Searching among crystals of space group P2/m that contain sulfur for a wanted lattice parameter b

We search among 10 crystals of space group P2/m that contain sulfur for one whose lattice parameter b equals 4.368 Å to within 0.020 Å. Each candidate is calculated in turn, using PET-MAD-S 1.6 in UPET. Below, the candidates are listed together with their mean atomic mass, which is already known.

```
candidate   mean atomic mass (u)
KSc2AgS4                    45.6
Na2LiSc3S6                  31.7
Na2LiBi3S6                  72.7
Na2LiAs3S6                  39.2
MgInS2I                     66.0
Pb4TeSeS2                  137.4
Sn4Te2SeS                  105.1
Na2LiSb3S6                  50.9
MgSnPb4S6                   97.0
Ta2NbWS8                    74.6
```

In earlier results for crystals of space group P2/m that contain sulfur, a higher mean atomic mass has mostly been accompanied by a larger lattice parameter b. We use this trend to decide which of the candidates to examine. For the first candidate, MgSnPb4S6, the lattice parameter b is found to be 4.105 Å. That result is too low, so a crystal with a higher mean atomic mass comes next: Pb4TeSeS2, whose mean atomic mass is 137.4 u. It gives 4.371 Å. This is within the tolerance around the target of 4.368 Å, so the crystal sought has been found.